Finding the biaxial strain in the (0001) plane that gives In4Sb2AsP (R3m) a target density

For In4Sb2AsP (R3m), we seek the biaxial strain in the (0001) plane at which the density equals 5.27 g/cm³ within 0.01 g/cm³, using SevenNet-0 calculations in SevenNet. For reference, the available settings are -1, 0, +1 and +2 %, and no others.

At 0 %, the first calculation yields 5.21 g/cm³.

A value that is too low calls for a change of setting, and stretching a crystal usually lowers its density. The next choice is −1 %, with a result of 5.27 g/cm³. The value is now close enough to 5.27 g/cm³, and the search ends after two runs.